For SiGe (zinc blende), the question was at which strain along [111] under uniaxial stress its density would equal 3.990 g/cm³, to within 0.005 g/cm³. Runs with PET-OMAD-S in UPET were made to answer it. The calculations were restricted to the settings -2, -1, 0, +1 and +2 %, and no other values were accessible.

The search began at -1 %, which gave 3.966 g/cm³. The value so far was too low. Since stretching a crystal usually lowers its density, the next run used -2 %, which gave 3.990 g/cm³. This met the target within the tolerance, which concluded the search.